For Y2Sc4InN7 (R3m), we search for the biaxial strain in the (11-20) plane that gives a mean nearest-neighbour distance of 2.336 Å, within 0.001 Å, using PBE as implemented in VASP. We compute this quantity only at 0, +1, +2 and +3 %.

Starting at 0 %, we obtain a value of 2.316 Å. With the current value too low, we turn to +2 %, because stretching a crystal usually moves its atoms apart. This run yields 2.329 Å. From a linear estimate, the target lies at about +3.1 %. The nearest setting we can use is +3 %, and it yields 2.336 Å. This result lies within the tolerance, and the search ends.